### Selecting from point defects in crystals that contain niobium by defect formation energy

Which of 10 point defects in crystals that contain niobium has a defect formation energy of 6.1 eV, within 0.2 eV? To answer this, we calculate the defect formation energy with PBEsol in VASP, one candidate at a time. The table below lists the maximum shift of a host atom of each candidate, taken from earlier calculations.

| candidate | crystal structure | defect | max. shift of a host atom (Å) |
|---|---|---|---|
| NbWMoSi6 | Fmm2 | Si vacancy (next to 1 Mo, 3 Nb, 5 Si and 1 W), cell of 26 atoms | 0.1 |
| NbO2 | I4_1/a | H interstitial, cell of 25 atoms | 0.4 |
| Li16TaNbP8O | R3 | Li vacancy (site 3 of 8), cell of 26 atoms | 0.4 |
| Nb5Te4 | I4/m | Te interstitial, cell of 28 atoms | 0.5 |
| NbPO5 | P4/nmm | P vacancy, cell of 27 atoms | 0.4 |
| MgTaNbO6 | P-42_1m | Nb-on-Ta antisite, cell of 36 atoms | 0.0 |
| TiNbRuMo | F-43m | Ti-on-Mo antisite, cell of 32 atoms | 0.0 |
| K2TaNbO6 | P4/mmm | O vacancy (next to 2 Nb), cell of 29 atoms | 0.2 |
| Ti4Nb3Al9 | P4/mmm | Al-on-Ti antisite (site 3 of 3), cell of 32 atoms | 0.1 |
| TaNbAl6 | C2/m | Ta-on-Al antisite (next to 8 Al, 3 Nb and 1 Ta), cell of 24 atoms | 0.0 |

Earlier results for point defects in crystals that contain niobium show that those with a larger maximum shift of a host atom mostly have a higher defect formation energy, and this guides the choice of candidates.

First we calculate the Ta-on-Al antisite in TaNbAl6 and obtain 1.8 eV. As the value falls short of the target, a crystal with a larger maximum shift of a host atom is chosen next. This is the O vacancy in K2TaNbO6, at 0.2 Å, and the result is 5.3 eV. Below the target: a larger maximum shift of a host atom is needed, and the H interstitial in NbO2, at 0.4 Å, gives 0.8 eV. Contrary to the rule of thumb, the H interstitial in NbO2 takes us further from the target. This shows that the maximum shift of a host atom is not the only thing that matters, and we go on. As the value falls short of the target, a crystal with a larger maximum shift of a host atom is chosen next. This is the Te interstitial in Nb5Te4, at 0.5 Å, and the result is 6.1 eV. That is close enough to 6.1 eV, and the search ends with this crystal.